**Screening the surface energy of films with (010) faces**

To find a crystal with a surface energy of 0.505 J/m² within 0.050 J/m² among 12 films with (010) faces, candidates are calculated one after another with PET-OMAD-S+D3(BJ) in UPET 0.3.1.

For each candidate, the mean nearest-neighbour distance is known from earlier calculations and appears in the following table.

```
candidate        crystal structure    film  mean nearest-neighbour distance (Å)
BaCSNCl(010)                P2_1/m   4.6 Å                                1.934
ScAlIn2N4(010)                  Cm   3.4 Å                                1.903
HfSiO4(010)                   Cmmm  12.9 Å                                1.837
Al3SbAsP(010)                   Cm   4.1 Å                                2.380
GaIn2AsP2(010)                Imm2   8.2 Å                                2.456
Al4SbAsP2(010)                  Cm  10.1 Å                                2.382
Sc3InN4(010)                  C2/m   4.8 Å                                2.148
ZnCd3HgTe5(010)                 Cm   9.1 Å                                2.686
AlAgSeS(010)                    Cc   8.2 Å                                2.332
HfTiO4(010)               P2_12_12   5.1 Å                                1.853
ZnCd3Se4(010)                   Cm   4.2 Å                                2.468
Mg2CdSe3(010)                   Cc  12.7 Å                                2.529
```

For films with (010) faces, earlier results link a larger mean nearest-neighbour distance with a lower surface energy in most cases, which indicates where to look next.

1. Sc3InN4(010) comes first and gives 3.284 J/m².
2. The value is too high, which points to a larger mean nearest-neighbour distance. The next candidate, ZnCd3HgTe5(010) at 2.686 Å, gives 0.459 J/m².

With this result the crystal sought is found, and no further candidates are examined.